At which biaxial strain in the (110) plane does the electronic permittivity of BaTiO3 (P4mm) come to 5.527, within 0.010? We answer this with r2SCAN calculations in the unnamed code. The search is limited to the settings -2.4, -1.6, -0.8 and 0 %.

A run at 0 % comes first. It returns 5.460.

An extreme setting was tried first. The value there is too low. Only one direction is left open. Setting -1.6 % is run next. It yields 5.601.

Draw a straight line through the last two points. It meets the target near -0.76 %. At -0.8 %, the closest setting, we get 5.527.

This matches the target of 5.527 within the tolerance. The search ends after three runs.

The runs are summarized in the following table. They appear in the order in which they were carried out.

| strain (%) | electronic relative permittivity |
|---|---|
| 0 | 5.460 |
| -1.6 | 5.601 |
| -0.8 | 5.527 |